Among 14 crystals of three elements, we seek one with a mean nearest-neighbour distance of 2.57 Å (within 0.03 Å). Candidates are calculated singly, with MACE-MPA-0+D3(BJ) in MACE, until one meets this. As a guide, the table below shows the mean atomic mass of each candidate, known beforehand.

```
candidate,structure,mean atomic mass (u)
BiSbTe3,C2/m,142.71
WMoS4,P-6m2,68.01
Zn3SO2,Cmc2_1,43.37
TaNbSb2,Imm2,129.34
Cd4Te3S,P-43m,108.06
ZrHfO4,I4_1/a,55.62
YTaO4,P-4m2,55.64
AlInO3,R-3c,37.96
MgSn5O6,Pmm2,59.49
SiGe3O8,C2/m,31.16
LaLuO3,Pnma,72.38
In8As7P,I-42m,92.12
Hf2SeS3,Cm,88.69
ZnSn3O4,Amm2,60.69
```

For crystals of three elements, previous results indicate that the mean nearest-neighbour distance is mostly larger where the mean atomic mass is higher. The search makes use of this when choosing the next crystal.

1. The search begins with In8As7P, for which the calculation gives 2.62 Å.
2. That is too high, so the next candidate is a crystal with a lower mean atomic mass: Hf2SeS3, whose mean atomic mass is 88.69 u. It gives 2.55 Å.

This crystal meets the requirement, and the search is complete.